At which thickness of a film with (001) faces does the density of states near the Fermi level of TiC (rock salt) reach 0.231 states/eV per atom, within 0.005 states/eV per atom? Calculations with PBEsol in ABINIT 10.8.3 answer the question. Calculations are available only at 4.3, 8.6, 12.9 and 17.2 Å.

The search begins at 12.9 Å, which gives 0.132 states/eV per atom. The value is too low, and a single run does not tell which direction to take, so a second run follows at 8.6 Å, giving 0.164 states/eV per atom. The value came closer but not close enough, so the search continues further, at 4.3 Å. It gives 0.233 states/eV per atom. That is within the tolerance: 4.3 Å gives 0.233 states/eV per atom. In all, three runs were needed.